Finding a crystal with a chosen maximum zone-centre phonon frequency without LO shift among crystals that contain lithium

Task: among 12 crystals that contain lithium, find one with a maximum zone-centre phonon frequency without LO shift of 489.77 cm⁻¹, within 5.00 cm⁻¹. I compute one candidate at a time, using r2SCAN in GPAW 26.7.0. The table gives the known mean atomic mass of every candidate.

\begin{tabular}{lr}
\hline
candidate & mean atomic mass (u) \\
\hline
LiI (wurtzite) & 66.92 \\
Li2CdGe (Heusler) & 49.73 \\
LiGaPd2 (Heusler) & 72.38 \\
Li3P (P6\_3/mmc) & 12.95 \\
Li2Se (antifluorite) & 30.95 \\
Li2InNi (F-43m) & 46.85 \\
LiMgAl (half-Heusler) & 19.41 \\
Li3Sb (Fm-3m) & 35.65 \\
Li2CrSe2 (P-4m2) & 44.76 \\
NaLi2P (Heusler) & 16.96 \\
LiHg3 (Cu3Au type) & 152.18 \\
LiIn (Fd-3m) & 60.88 \\
\hline
\end{tabular}

Previous results for crystals that contain lithium link mean atomic mass and maximum zone-centre phonon frequency without LO shift. Those with a higher mean atomic mass mostly have a lower maximum zone-centre phonon frequency without LO shift, and I choose on that basis.

First candidate: LiGaPd2. Result: 410.93 cm⁻¹. Too low a result was obtained, and the next candidate, Li2Se, was picked for its lower mean atomic mass of 30.95 u. Its result is 348.45 cm⁻¹. Against expectation, Li2Se ends up further from the target. Other things besides the mean atomic mass matter. I carry on. With the value too low, Li3P is chosen next for its lower mean atomic mass of 12.95 u. The calculation returns 491.86 cm⁻¹. That is the crystal sought. I needed three runs to find it.